We search 13 crystals that contain oxygen for a minimum direct gap of 1.7 eV, within 0.1 eV, using PBEsol calculations in GPAW, one candidate after another. From earlier calculations, the formation energy is already known for each candidate:

| candidate | structure | formation energy (eV/atom) |
|---|---|---|
| BaMgZrHfO6 | I-4 | -3.134 |
| Li2TaNbO6 | P4mm | -2.611 |
| LuNbO4 | P-4m2 | -3.027 |
| AgNbO3 | P4/mbm | -1.884 |
| PbAsO3 | Fm-3m | -1.082 |
| TiGeO3 | R-3 | -2.324 |
| Ta2O5 | C2/c | -2.855 |
| ZnCd3Sn2O8 | Pm | -1.411 |
| Sr2ScTaO6 | P4/mmm | -3.207 |
| TiSnPb2O6 | Amm2 | -1.907 |
| ZrTi2Pb3O9 | Cm | -2.419 |
| WBi2O6 | Aea2 | -1.762 |
| Zn3P2O8 | P2_1/c | -1.940 |

For crystals that contain oxygen, the formation energy and the minimum direct gap mostly move in opposite directions in earlier results, with a higher formation energy going with a smaller minimum direct gap. The choice below follows this.

As a first candidate, TiSnPb2O6 gives 2.2 eV. Too high. A higher formation energy is needed, so WBi2O6 (-1.762 eV/atom) is next, giving 1.7 eV. That is within the tolerance, so this crystal is the answer, found after two runs.